Finding the biaxial strain in the (001) plane that gives CoSi (P2_13) the wanted mean nearest-neighbour distance

We're searching for the biaxial strain in the (001) plane that gives CoSi (P2_13) a mean nearest-neighbour distance of 2.280 Å, plus or minus 0.002 Å, by running PW91 in GPAW at several settings. We can only run the calculation at a fixed set of settings, namely -3, -2, -1 and 0 %.

At 0 %, the first calculation comes out at 2.323 Å. The current value is too high. It is known that stretching a crystal usually moves its atoms apart. Following that, the next setting is -2 %, with a result of 2.299 Å. If we draw a straight line through the last two runs, it reaches the target at about -3.6 %. The nearest setting we can use is -3 %, and that gives 2.279 Å. That meets the target of 2.280 Å within the tolerance. The search took three runs in total.